The aim is to identify which of 15 crystals that contain magnesium has a minimum direct gap of 1.333 eV, to within 0.100 eV. The minimum direct gap is calculated with LDA in GPAW, one candidate at a time. Prior to these calculations, the crystal structures were relaxed with PBE. The mean atomic mass of each candidate is already known and is listed in the following table.

<table>
<tr><th>candidate</th><th>mean atomic mass (u)</th></tr>
<tr><td>MgZn5O6 (P31m)</td><td>37.3</td></tr>
<tr><td>MgCd2MoO6 (I4/m)</td><td>44.1</td></tr>
<tr><td>MgPbTeSe (R3m)</td><td>109.5</td></tr>
<tr><td>MgPb2F6 (P-3m1)</td><td>61.4</td></tr>
<tr><td>Mg3Se2S (P-6m2)</td><td>43.8</td></tr>
<tr><td>MgTi2O5 (Cmcm)</td><td>25.0</td></tr>
<tr><td>MgZnTe2 (Pmn2_1)</td><td>86.2</td></tr>
<tr><td>MgCO3 (R-3c)</td><td>16.9</td></tr>
<tr><td>MgCdGe2O4 (Pm)</td><td>43.2</td></tr>
<tr><td>Mg2TiSiO6 (R3)</td><td>22.1</td></tr>
<tr><td>MgCdTe2 (I-42d)</td><td>98.0</td></tr>
<tr><td>MgGeSn2O6 (R3)</td><td>43.0</td></tr>
<tr><td>Mg2SeS (P3m1)</td><td>39.9</td></tr>
<tr><td>Mg3HgS4 (P3m1)</td><td>50.2</td></tr>
<tr><td>MgTiO3 (I4/mcm)</td><td>24.0</td></tr>
</table>

Among crystals that contain magnesium, a higher mean atomic mass has generally been found to accompany a smaller minimum direct gap in earlier results. The selection of candidates is guided accordingly. For MgCdGe2O4, the first crystal considered, the minimum direct gap comes out as 2.061 eV. The result is above the target, which points to a crystal with a higher mean atomic mass. For MgPb2F6, with a mean atomic mass of 61.4 u, the value obtained is 4.579 eV. With MgPb2F6, the result diverged from the target in spite of the rule of thumb, which suggests that more than the mean atomic mass is involved. Since the result exceeds the target, the next candidate is chosen with a higher mean atomic mass. This is MgPbTeSe, with a mean atomic mass of 109.5 u, and its calculation yields 0.795 eV. A straight line through the last two results places the target at a mean atomic mass of about 102.7 u. Of the remaining candidates, MgCdTe2 comes nearest, with 98.0 u, and it gives 1.181 eV. Drawing a straight line through the two most recent results, the target corresponds to a mean atomic mass of roughly 93.5 u. Among the candidates left, MgZnTe2, with 86.2 u, lies closest, and its calculation gives 1.367 eV. As this value is within the tolerance of the target, the search is concluded, and this crystal is the one sought.